### Finding the biaxial strain in the (0001) plane at which BaSb2O6 (P-31m) reaches a set mean nearest-neighbour distance

I search for the biaxial strain in the (0001) plane that gives BaSb2O6 (P-31m) a mean nearest-neighbour distance of 2.1335 Å (tolerance 0.0020 Å), calculating with PW91 in SIESTA. I can only run the calculations at -1.2, 0, +1.2 and +2.4 %.

At -1.2 % the first run gives 2.1238 Å.

The value so far is too low. Since stretching a crystal usually moves its atoms apart, I moved to 0 %, which gives 2.1340 Å.

The result matches the target of 2.1335 Å closely enough, so I end the search.

From interpolation between the runs, 2.1335 Å itself would fall at about -0.06 %.